In search of the right biaxial strain in the (001) plane: the in-plane stress of TiSi3C4 (P-4m2)

Calculations with PBEsol, performed in VASP, are used to locate the biaxial strain in the (001) plane at which TiSi3C4 (P-4m2) has an in-plane stress of 3.49 GPa, within 0.70 GPa. Calculations are available only at the following settings: -2, -1, +1 and +2 %.

Starting at −2 % gives a value of −7.75 GPa. It is well established that more stretching needs more tensile stress. As the current result was too low, the setting −1 % was the sensible next choice, and it returned −3.74 GPa. The two latest results, joined by a straight line, suggest about +0.8 %. At +1 %, the closest available value, the calculation gives 3.48 GPa. That is close enough to the target of 3.49 GPa, so the search stops after three runs.